Goal: an electron affinity of 3.703 eV, within 0.100 eV. Candidates: 8 films with (110) faces. Method: HSE06+D3(BJ) in VASP 6.6.1, one candidate per run. The atomic positions and cells were first relaxed with PBE. Here is the band gap for each candidate, taken from earlier calculations.

```
candidate       crystal structure                     film  band gap (eV)
Al5Sb2As3(110)                  –  10 Å, Sb at the surface           0.89
KBH4(110)                   F-43m                    9.5 Å           6.43
SrTe(110)               rock salt                    7.1 Å           1.65
InAs(110)             zinc blende                   13.1 Å           1.08
InSb(110)             zinc blende                    9.3 Å           1.29
LuN(110)                rock salt                   10.1 Å           1.56
HgSe(110)             zinc blende                   15.5 Å           0.68
CsCl(110)               rock salt                   12.5 Å           5.26
```

Among films with (110) faces, earlier results link band gap and electron affinity: those with a larger band gap mostly have a smaller electron affinity. This helps us pick.

The search begins with SrTe(110), which gives 2.601 eV. Below the target. Next candidate: HgSe(110), with a smaller band gap of 0.68 eV. Result: 5.098 eV. From a straight line through the two most recent points, a band gap of about 1.22 eV is expected to meet the target. Among those left, InSb(110) (1.29 eV) is nearest, and its result is 3.661 eV. So this is the crystal we were looking for.